**Finding a crystal with the required band gap among crystals of space group R-3**

Task: among 12 crystals of space group R-3, identify one whose band gap is 1.079 eV to within 0.060 eV. The band gap is obtained with rev-vdW-DF2 calculations in VASP 6.6.1, one crystal at a time. The candidates and their mean nearest-neighbour distances, as found in earlier calculations, are given in the table.

| candidate | mean nearest-neighbour distance (Å) |
|---|---|
| SnPS3 | 2.23 |
| TiCl3 | 2.41 |
| CdPSe3 | 2.34 |
| CrCl3 | 2.34 |
| CrSiS3 | 2.22 |
| TiW2Se6 | 2.54 |
| CrSiSe3 | 2.35 |
| HfCl3 | 2.51 |
| NiPTe3 | 2.52 |
| CrSiTe3 | 2.54 |
| Ni5AuSn6 | 2.57 |
| GeSiO3 | 1.83 |

For crystals of space group R-3, earlier results show the band gap is mostly smaller where the mean nearest-neighbour distance is larger. That points the way.

The calculation for SnPS3, taken first, gives 1.452 eV. The result is too high, so a crystal with a larger mean nearest-neighbour distance comes next: CdPSe3, with a mean nearest-neighbour distance of 2.34 Å. It gives 1.061 eV. This crystal therefore meets the requirement, which ends the search.